# Finding a crystal with a set mean nearest-neighbour distance among crystals that contain copper

Out of 10 crystals that contain copper, we wanted the one whose mean nearest-neighbour distance is 2.6212 Å, give or take 0.0300 Å. Each candidate was calculated in turn with SevenNet-0, using SevenNet.

For each candidate, the mean atomic mass is already known, as listed below.

| candidate | structure | mean atomic mass (u) |
|---|---|---|
| CuSiO3 | Imm2 | 28 |
| Ti2Al5Cu2Rh5 | P4mm | 62 |
| Cu2AsBr | P3m1 | 70 |
| CaCuSO | Pmmm | 38 |
| CuPt | C2 | 129 |
| TiNbAl5Cu2Rh5 | P4mm | 66 |
| MgCuO2 | R-3m | 30 |
| Ni5Cu3 | R-3m | 61 |
| Ti2Al2NiCu2Pt | P-4m2 | 66 |
| Li3CuO3 | P4_2/mnm | 19 |

A helpful pattern from earlier work on crystals that contain copper is that those with a higher mean atomic mass mostly have a larger mean nearest-neighbour distance. We can use that to decide which candidate to try. The first candidate is MgCuO2, and its mean nearest-neighbour distance comes out at 2.1244 Å. That is too low, so the next candidate should have a higher mean atomic mass: TiNbAl5Cu2Rh5, with a mean atomic mass of 66 u. It gives 2.5853 Å. From a linear estimate based on the last two results, a mean atomic mass of about 69 u is needed. Among the remaining crystals Cu2AsBr, at 70 u, is nearest to that. It gives 2.3346 Å. Against expectation, the result for Cu2AsBr is further from the target. The mean atomic mass is evidently not the whole story, so the search continues. Since the value falls short, the next candidate is CuPt, whose mean atomic mass of 129 u is higher. The result is 2.6492 Å. This crystal is the answer, since its result is within the tolerance of the target.